One of 11 films with (0001) faces is wanted whose surface energy is 1.0 J/m² within 0.1 J/m². The surface energy comes from PET-OMAD-S runs in UPET, one crystal per run.

For every candidate, the mean nearest-neighbour distance is already available from previous calculations and is listed below.

```
candidate     crystal structure    film  mean nearest-neighbour distance (Å)
GaMoSi(0001)             P3_212   8.8 Å                                2.535
VSi2(0001)               P6_222   8.4 Å                                2.451
Ga2O3(0001)                R-3c   9.0 Å                                1.879
Rb3Sb(0001)            P6_3/mmc  11.1 Å                                3.676
Ag(0001)               P6_3/mmc  16.4 Å                                2.857
ZnSnO3(0001)                R-3  14.0 Å                                1.993
TaSi2(0001)              P6_422  11.0 Å                                2.554
Tl3Pb(0001)            P6_3/mmc   5.6 Å                                3.386
Li3Ag(0001)            P6_3/mmc  11.6 Å                                2.740
ScSn3(0001)            P6_3/mmc   5.6 Å                                3.121
NbMo2(0001)           CdI2 type  14.0 Å                                2.653
```

Among films with (0001) faces, a larger mean nearest-neighbour distance has mostly gone with a lower surface energy in earlier results, and the search uses this. ScSn3(0001) comes first and gives 0.4 J/m². The result is below the target. We move to a smaller mean nearest-neighbour distance and take Ag(0001) (2.857 Å), which gives 1.0 J/m². This crystal matches the target value 1.0 J/m², so the search stops after two runs.